Calculations with SevenNet-0 in SevenNet 0.13.0 were used to find, among 8 crystals that contain nickel, one whose mean nearest-neighbour distance is 2.433 Å, within 0.020 Å. One candidate was calculated at a time. Known values of the mean atomic mass for all candidates are listed below.

```
candidate     structure  mean atomic mass (u)
TiNiSb     half-Heusler                    76
NiRu3Si4             Pm                    59
FeCoNi             P3m1                    58
MgZnNi4O8           I-4                    32
ZnNi3C            Pm-3m                    51
FeNi2              Cmmm                    58
Co3NiB2            Fmm2                    43
Co3NiIr2           C2/m                   103
```

For crystals that contain nickel, a higher mean atomic mass has been found in earlier results to go mostly with a larger mean nearest-neighbour distance. The choice was guided by this.

For Co3NiB2, the first candidate, the mean nearest-neighbour distance came out as 2.119 Å.

Too low, so the search moved to a higher mean atomic mass, choosing TiNiSb at 76 u. It gave 2.578 Å.

A linear estimate from the last two results places the target at a mean atomic mass of about 66 u. The nearest remaining candidate is NiRu3Si4, at 59 u, which gave 2.424 Å.

This agrees with the target of 2.433 Å within the tolerance, and the search was concluded with this crystal. In total, three runs were made.